**Finding the biaxial strain in the (11-20) plane at which Si2PbC3 (P6_3mc) reaches a target density**

At which biaxial strain in the (11-20) plane does the density of Si2PbC3 (P6_3mc) reach 6.386 g/cm³, within 0.030 g/cm³? Calculations with PBEsol in VASP answer this. Runs can only be done at -3, -1.5, 0, +1.5 and +3 %. Nothing in between is available.

A first run at 0 % gives a value of 6.533 g/cm³. So far the result is too high. It is known that stretching a crystal usually lowers its density. This points to +1.5 % as the next setting, and it gives 6.380 g/cm³. The target of 6.386 g/cm³ is met within the tolerance, and the search finishes after two runs. For exactly 6.386 g/cm³, interpolation between the runs suggests about +1.44 %.